# Finding the pressure that gives B13N2 (R-3m) a wanted lattice parameter c

I ask at which pressure the lattice parameter c of B13N2 (R-3m) reaches 12.114 Å, within 0.010 Å, and answer it with PBEsol calculations in VASP. I can only run calculations at the following settings: 0, 4, 8 and 16 GPa.

Beginning with 0 GPa, I get 12.377 Å.
I next try 8 GPa, because the current value is too high and pressure usually shortens the lattice parameters. The run gives 12.242 Å.
A linear estimate from the last two runs puts the target near 15.6 GPa. I run at 16 GPa, the closest available setting, and get 12.119 Å.
This is within the tolerance, so I stop here.